## Finding the share of Si replaced by Ge that gives Si3N4 (P6_3/m) a target lattice parameter c

Which share of Si replaced by Ge brings the lattice parameter c of Si3N4 (P6_3/m) to 3.02 Å, within 0.01 Å? Calculations with SevenNet-l3i5 in SevenNet can answer this. Runs are possible at 0, 33.3, 50, 83.3 and 100 % and at no other settings.

At 83.3 %, the calculation gives 3.08 Å. That is too high, and a single run does not show which way to go, so the next run was at 33.3 %. It gave 2.98 Å. Drawing a straight line through the two most recent points puts the target near 53 %, so the next run is at 50 %, the closest setting available, and it yields 3.02 Å. That is close enough to the target of 3.02 Å, and the search concludes after three runs.